Targeting a given minimum direct gap within crystals of space group Pm

Calculations with RPBE in SIESTA were performed for one candidate at a time, to identify which of 8 crystals of space group Pm has a minimum direct gap of 0.828 eV within 0.060 eV. Values of the volume per atom from earlier calculations are collected below for all candidates.

```
candidate   volume per atom (Å³)
HfWO5                     14.250
WSnO5                     14.237
MgZnCd2O4                 14.787
Zn2Cd2SeS3                24.564
Zn2Hg2SeS3                24.890
ZnCd5Se5S                 28.856
Ga3AlN4                   11.770
Mg2Zn2SeS3                23.391
```

Within crystals of space group Pm, earlier results link a larger volume per atom to a smaller minimum direct gap in most cases. The candidates were chosen on this basis.

The calculation for MgZnCd2O4, taken first, yields 0.736 eV. To raise the result, a candidate with a smaller volume per atom was selected: WSnO5, with 14.237 Å³. It gives 1.286 eV. The result is too high. The next candidate, HfWO5, has a larger volume per atom (14.250 Å³) and gives 1.012 eV. The search was stopped after three runs. According to the results so far and the rule used to select candidates, the sought crystal should have a volume per atom in the range 14.250 Å³ to 14.787 Å³. No untried candidate lies in this range, and the closest value obtained was 0.736 eV, for MgZnCd2O4.